**Search for the biaxial strain in the (0001) plane at which Ga5In2P7 (R3m) reaches a target density**

For Ga5In2P7 (R3m), the biaxial strain in the (0001) plane is varied until the density is 4.25 g/cm³ within 0.01 g/cm³. All runs use PET-OMat-S in UPET. The settings open to calculation are -1.5, -0.75, 0, +0.75 and +1.5 %, and no others.

Starting at 0 % gives 4.21 g/cm³.

The current value is too low. It is known that stretching a crystal usually lowers its density. The next setting is therefore −1.5 %, giving 4.30 g/cm³.

By a straight line through the last two runs, the target lies near −0.67 %. At −0.75 %, the nearest available setting, the result is 4.25 g/cm³.

That is close enough to the target, so the search stops here.